Locating the pressure at which AlGaIn6N8 (Pm) reaches a target lattice parameter a

We want to find the pressure at which AlGaIn6N8 (Pm) has a lattice parameter a of 5.9240 Å, give or take 0.0090 Å. The runs use PBE in SIESTA. We can run the calculation at 0, 3, 6, 9 and 12 GPa, and at no other setting.

At 0 GPa, the first calculation gives 6.0568 Å. The result so far is too high, and pressure usually shortens the lattice parameters. On that basis the search continues with 3 GPa, which returns 6.0076 Å. A straight line through the last two runs reaches the target at about 8.1 GPa. The nearest available setting is 9 GPa, which gives 5.9203 Å. This meets the target of 5.9240 Å within the tolerance, so no further runs are needed.